The goal is a volume per atom of 25.879 Å³ for SiSn (Pmma), within 0.040 Å³. The setting varied is the biaxial strain in the (001) plane. Calculations use PBEsol in GPAW. Calculations are restricted to the settings -2.4, -1.6, -0.8 and 0 %.

The starting setting is 0 %. The calculated value there is 26.599 Å³. The value so far is too high. Since stretching a crystal usually gives it more volume, the next setting is taken from the side this points to. That setting is -0.8 %. It gives 26.355 Å³. The last two results define a straight line. This line meets the target at about -2.36 %. The next run uses the nearest setting, -2.4 %, and gives 25.859 Å³. The result matches the target of 25.879 Å³ within the tolerance. No further runs are needed.

The following table summarizes every run. Rows follow the order in which the runs were made.

| strain (%) | volume per atom (Å³) |
|---|---|
| 0 | 26.599 |
| -0.8 | 26.355 |
| -2.4 | 25.859 |